**Screening crystals that contain nitrogen for a target value of the minimum direct gap**

From 12 crystals that contain nitrogen, a crystal is to be identified whose minimum direct gap is 5.60 eV, within 0.20 eV. The minimum direct gap is obtained one candidate at a time from G0W0@PBE calculations in ABINIT 10.8.3. All calculations use crystal structures that had previously been relaxed with PBEsol. The mean atomic mass is known for every candidate and is given in the following table.

| candidate | structure | mean atomic mass (u) |
|---|---|---|
| AlBN2 | P-4m2 | 16 |
| AlN | zinc blende | 20 |
| Ca3PN | Pm-3m | 33 |
| GaN | zinc blende | 42 |
| ScInN2 | P4/mmm | 47 |
| Sc2InN3 | P-3m1 | 41 |
| YAlN2 | P3m1 | 36 |
| BN | zinc blende | 12 |
| YGaN2 | P-4m2 | 47 |
| ScAlN2 | P4/mmm | 25 |
| Sr3SbN | Pm-3m | 80 |
| Ca2HN | P-3m1 | 24 |

Among crystals that contain nitrogen, the minimum direct gap has in earlier results mostly fallen as the mean atomic mass rises, and the search is guided accordingly.

Starting with GaN, the calculated minimum direct gap is 2.73 eV.

As the value falls short of the target, the next candidate should have a lower mean atomic mass. This is Ca2HN, at 24 u, which gives 2.60 eV.

The result for Ca2HN moved away from the target, contrary to the rule of thumb. The mean atomic mass is therefore not all that determines the result. The search continues. To raise the result, the search moves to a lower mean atomic mass: BN, with 12 u, gives 11.03 eV.

The last two results, joined by a straight line, point to a mean atomic mass of about 20 u. The nearest candidate left is AlN (20 u), which gives 5.58 eV.

The result matches the target of 5.60 eV within the tolerance, so this crystal is the one looked for, found after four runs.